Effect of biaxial strain in the (010) plane on the strain normal to the plane of Sc2AlGaIn2N6 (Pm)

The question is at which biaxial strain in the (010) plane the strain normal to the plane of Sc2AlGaIn2N6 (Pm) reaches 0.581 %, within 0.050 %. We answer it with PBE calculations in VASP. Only the settings -1, -0.5, +0.5 and +1 % can be used here, so any value in between has to be judged from these runs.

A first calculation at +0.5 % returns -0.257 %. The current value is too low, and a crystal that is stretched in a plane usually gets thinner across it. This points to -1 % as the next setting. The run gives 0.548 %. That meets the target within the tolerance, which ends the search after two runs.